Which of 13 crystals that contain niobium has a density of states near the Fermi level of 0.29 states/eV per atom, within 0.04 states/eV per atom? We calculate the density of states near the Fermi level for one candidate at a time with PBEsol in VASP 6.6.1. The table below collects the mean nearest-neighbour distance of the candidates from earlier calculations.

\begin{tabular}{lr}
\hline
candidate & mean nearest-neighbour distance (Å) \\
\hline
HfNb3CN3 (Amm2) & 2.19 \\
TiNb2N3 (Immm) & 2.13 \\
KNb2BiO6 (Amm2) & 2.11 \\
NbCo2 (cubic Laves) & 2.48 \\
Ta2Nb2CrN5 (C2/m) & 2.10 \\
Nb3V2CN4 (Amm2) & 2.14 \\
NbAl (I4\_1/amd) & 2.76 \\
TiNb2MoN4 (P3m1) & 2.17 \\
Nb2VCN2 (I4/mmm) & 2.10 \\
NbPt3 (Cu3Au type) & 2.79 \\
NbSi4C5 (I-4m2) & 1.91 \\
TiNbIr6 (P-6m2) & 2.71 \\
Ti2NbCN2 (I4/mmm) & 2.11 \\
\hline
\end{tabular}

For crystals that contain niobium, earlier results indicate that the mean nearest-neighbour distance and the density of states near the Fermi level mostly rise together. The search therefore picks candidates by their mean nearest-neighbour distance. The search begins with Ti2NbCN2. Its density of states near the Fermi level comes out at 0.34 states/eV per atom. The result lies above the target. We move to a smaller mean nearest-neighbour distance and take Ta2Nb2CrN5 (2.10 Å), which yields 0.41 states/eV per atom. The result for Ta2Nb2CrN5 increases the distance to the target, against expectation from its mean nearest-neighbour distance. The search proceeds with other candidates. To bring the result down toward the target, we choose a smaller mean nearest-neighbour distance: NbSi4C5 with 1.91 Å, giving 0.29 states/eV per atom. The search therefore ends with this crystal as the one sought.